Finding the biaxial strain in the (001) plane that gives GaAs (zinc blende) the wanted mean nearest-neighbour distance

I want to know at which biaxial strain in the (001) plane the mean nearest-neighbour distance of GaAs (zinc blende) comes to 2.4794 Å, within 0.0030 Å. To find out, I run bond-order calculations in LAMMPS. I can only run the calculation at the following settings: -3, -1.5, 0, +1.5 and +3 %.

I begin at 0 %, which gives 2.4526 Å. My result is too low at this point. Since stretching a crystal usually moves its atoms apart, the next setting should be +3 %. It gives 2.4803 Å.

This result lies within the tolerance of the target value, so no further run is needed. If I interpolate between the runs, the value of exactly 2.4794 Å lies at about +2.90 %.